Which of these 9 crystals of space group R-3m has an effective electron mass of 0.20 mₑ, within 0.01 mₑ? I answered this with LDA calculations in GPAW, one candidate after another.

I list the band gap of each candidate here, as known from earlier calculations.

```json
[
  {"candidate": "NaYF4", "band gap (eV)": 6.81},
  {"candidate": "NaInF4", "band gap (eV)": 4.29},
  {"candidate": "Ca2AsCl", "band gap (eV)": 0.99},
  {"candidate": "NaGaF4", "band gap (eV)": 4.40},
  {"candidate": "BaSrZnMoO6", "band gap (eV)": 2.07},
  {"candidate": "SiGe", "band gap (eV)": 0.32},
  {"candidate": "NaTlF4", "band gap (eV)": 2.75},
  {"candidate": "ZnSnN2", "band gap (eV)": 0.73},
  {"candidate": "LiAlS2", "band gap (eV)": 2.39}
]
```

For crystals of space group R-3m, earlier results suggest that the effective electron mass is mostly larger when the band gap is larger. I pick the next candidate with this in mind. My first calculation is for ZnSnN2. The result is 0.31 mₑ. Too high, so I move to a smaller band gap and pick SiGe (0.32 eV). The result is 0.20 mₑ. This crystal meets the target within the tolerance, and I stopped after two runs.